This protocol describes a search for the pressure at which the shortest interatomic distance of MgF2 (rutile) equals 2.018 Å within 0.004 Å. All runs use PBE in the unnamed code. No settings other than -2, -1, 0, 3, 7, 15, 30, 50, 75 and 100 GPa can be used for a run.

We begin with 15 GPa, which yields 1.917 Å.

Known from physics: pressure usually brings the atoms closer together. With the current value too low, the search moves to 7 GPa and obtains 1.962 Å.

From a linear estimate through the two most recent runs, the target should lie at about -3.0 GPa. The next run is at -2 GPa, the nearest available setting, and gives 2.036 Å.

Drawing a straight line through the last two results, we expect the target near 0.2 GPa. The closest setting we can use is 0 GPa. It gives 2.018 Å.

With this, the target of 2.018 Å is met within the tolerance, and the search stops.